### Tuning the density of WS2 (P6_3/mmc) by strain along [11-20] under uniaxial stress

Goal: find the strain along [11-20] under uniaxial stress that brings the density of WS2 (P6_3/mmc) to 7.798 g/cm³, give or take 0.010 g/cm³. Method: PBE+D3(BJ), code: the unnamed code. Runs are possible only at 0, +1, +2 and +3 %.

The first run, at +3 %, gives 7.724 g/cm³. The value so far is too low. Since stretching a crystal usually lowers its density, the next setting to try is +2 %, which gives 7.772 g/cm³.

Fitting a straight line to the last two runs gives an estimate of about +1.5 %. We take +1 %, as close as we can get, and obtain 7.821 g/cm³. The search ends without a match. The target of 7.798 g/cm³ lies between the results for +1 % and +2 %, which are neighbouring settings, but neither result is within the tolerance. The closer one is +1 %, with 7.821 g/cm³. A straight line between the two results reaches the target at about +1.5 %.